Adjusting pressure to reach a chosen density in AlRu2Mo (Heusler)

Goal for AlRu2Mo (Heusler): find the pressure that gives a density of 9.818 g/cm³, to within 0.020 g/cm³. Runs are done in UPET at the PET-OMat-S level. Runs can be done only at 0, 3, 6 and 9 GPa.

At 0 GPa the result is 9.471 g/cm³.

Current value too low. As pressure raises the density, 6 GPa is the setting to try now. It gives 9.700 g/cm³.

Straight-line estimate: 9.1 GPa. The run at 9 GPa, nearest to it, yields 9.807 g/cm³.

Target reached, and the search ends after three runs.